To find which of 13 films that contain zinc comes within 0.1 eV of a work function of 4.5 eV, I ran PBE in Quantum ESPRESSO for one candidate at a time.

For each candidate, the mean nearest-neighbour distance is known from previous calculations:

<table>
<tr><th>candidate</th><th>crystal structure</th><th>film</th><th>mean nearest-neighbour distance (Å)</th></tr>
<tr><td>Ti2ZnPd(110)</td><td>P4mm</td><td>9.0 Å</td><td>2.636</td></tr>
<tr><td>ZnNi(110)</td><td>P4/mmm</td><td>9.6 Å</td><td>2.489</td></tr>
<tr><td>Mn2ZnAl(110)</td><td>P4/mmm</td><td>5.8 Å</td><td>2.605</td></tr>
<tr><td>Mg3Zn2O5(100)</td><td>C2/m</td><td>4.4 Å</td><td>1.896</td></tr>
<tr><td>CaZnCd(010)</td><td>Ima2</td><td>8.0 Å</td><td>2.861</td></tr>
<tr><td>Ti2ZnPt(110)</td><td>P4mm</td><td>6.8 Å</td><td>2.635</td></tr>
<tr><td>BaHfZn2(110)</td><td>P4/mmm</td><td>7.5 Å</td><td>2.950</td></tr>
<tr><td>MnZn3(111)</td><td>Cu3Au type</td><td>4.4 Å</td><td>2.598</td></tr>
<tr><td>ZnO(110)</td><td>rock salt</td><td>13.8 Å</td><td>2.103</td></tr>
<tr><td>Hf4ZnSi(100)</td><td>I422</td><td>6.6 Å</td><td>2.708</td></tr>
<tr><td>SrZnPdSi2(100)</td><td>I-4m2</td><td>6.4 Å</td><td>2.585</td></tr>
<tr><td>Mg2Zn2BrF7(100)</td><td>–</td><td>13 Å, Br at the surface</td><td>2.072</td></tr>
<tr><td>MnZnTe2(10-10)</td><td>P-3m1</td><td>14.2 Å</td><td>2.810</td></tr>
</table>

Earlier results for films that contain zinc point to a rule that holds for most of them: a larger mean nearest-neighbour distance goes with a smaller work function. The candidates were picked on that basis. The search begins with Mn2ZnAl(110), whose work function is 4.3 eV. The result is below the target, so I took SrZnPdSi2(100), with a smaller mean nearest-neighbour distance of 2.585 Å. It gives 3.8 eV. Against the rule of thumb, SrZnPdSi2(100) moved the value away from the target. The mean nearest-neighbour distance evidently does not decide alone. I continued from there. Since the value is too low, the next choice is ZnNi(110), whose mean nearest-neighbour distance is smaller at 2.489 Å. The result is 4.5 eV. This is the crystal I was looking for, so the search ends here.